The shear modulus across crystals that contain scandium and the search for a match

The question here is which of 8 crystals that contain scandium has a shear modulus of 60 GPa to within 5 GPa. We calculate the shear modulus candidate by candidate with LDA, using CP2K 2026.2.

Earlier calculations give the volume per atom for every candidate, as summarised in the following table.

```
candidate  structure  volume per atom (Å³)
ScBSe3         I-4m2                19.443
ScSbSe3          R3m                24.043
Sc2GaInS6         Cm                20.356
ScAl3N4        Pm-3m                 8.932
ScI3           P-31m                35.439
ScAlP2          P3m1                22.380
ScGaN2        P4/mmm                10.218
Sc2Te2Se         R3m                26.381
```

For crystals that contain scandium, earlier results indicate that the shear modulus is mostly lower where the volume per atom is larger. We rely on this when choosing candidates.

For Sc2GaInS6, the first candidate, we obtain 27 GPa. Since the value is too low, the next candidate should have a smaller volume per atom. We chose ScBSe3, with 19.443 Å³, and found 45 GPa. To bring the result up, we pick a crystal with a smaller volume per atom, namely ScGaN2 (10.218 Å³), and obtain 147 GPa. Our results, together with the rule that guided the search, narrow the volume per atom of the wanted crystal to a window from 10.218 Å³ to 19.443 Å³. No untried candidate lies in that window, so the search ends here after three runs. The closest result was 45 GPa for ScBSe3.